Which strain along [010] under uniaxial stress gives the volume per atom we want for MoB (Cmcm)

Goal: find the strain along [010] under uniaxial stress that brings the volume per atom of MoB (Cmcm) to 10.37 Å³, give or take 0.01 Å³. Method: r2SCAN, code: the unnamed code. Runs are possible only at -1.6, -0.8, 0, +0.8 and +1.6 %.

A first calculation at 0 % yields 10.30 Å³.

The current result is too low. It helps to recall that stretching a crystal usually gives it more volume. Following that, we moved to +0.8 %, with a result of 10.34 Å³.

Drawing a straight line through the last two points puts the target near +1.40 %. So we go to +1.6 %, which gives 10.37 Å³.

That is within the tolerance, so the search ends here.